Target: a surface energy of 1.2 J/m², tolerance 0.1 J/m², among 13 films that contain germanium. The calculations use SevenNet-0+D3(BJ) in SevenNet and treat one candidate at a time.

From earlier calculations, the candidates have the following mean nearest-neighbour distances:

| candidate | crystal structure | film | mean nearest-neighbour distance (Å) |
|---|---|---|---|
| HfGeO4(010) | Cmmm | 10.0 Å | 1.9447 |
| SiGeN2O(100) | P2_1 | 4.8 Å | 1.6633 |
| Mg6SiGe2(100) | Immm | 6.8 Å | 2.7144 |
| GeSnO4(010) | P2_1/c | 9.3 Å | 1.9070 |
| Ca4SiGe(101) | P4/mmm | 4.1 Å | 3.0598 |
| SiGeO4(001) | P2_1/c | 7.0 Å | 1.7039 |
| Al2SiGeO7(010) | Cm | 3.9 Å | 1.7684 |
| Si3GeO8(100) | Cmmm | 9.1 Å | 1.7555 |
| SiGe2Pb3C6(10-10) | P31m | 10.4 Å | 2.0211 |
| ZrGeO4(010) | Cmmm | 10.1 Å | 1.9498 |
| TiGeO4(010) | Cmmm | 12.9 Å | 1.8750 |
| LiGeBO4(100) | I-4 | 11.3 Å | 1.5841 |
| GeO2(001) | rutile | 5.8 Å | 1.8100 |

Among films that contain germanium, earlier results show that a larger mean nearest-neighbour distance mostly goes with a lower surface energy. This guides the choice. For SiGeO4(001), the first candidate, the calculation gives 1.8 J/m². The result exceeds the target. We move to a larger mean nearest-neighbour distance and pick SiGe2Pb3C6(10-10) (2.0211 Å), which gives 0.9 J/m². From a straight line through the last two points, the target falls at a mean nearest-neighbour distance of about 1.9154 Å. We take GeSnO4(010) (1.9070 Å), the nearest one left, and get 1.2 J/m². This is the crystal sought. The search takes three runs in all.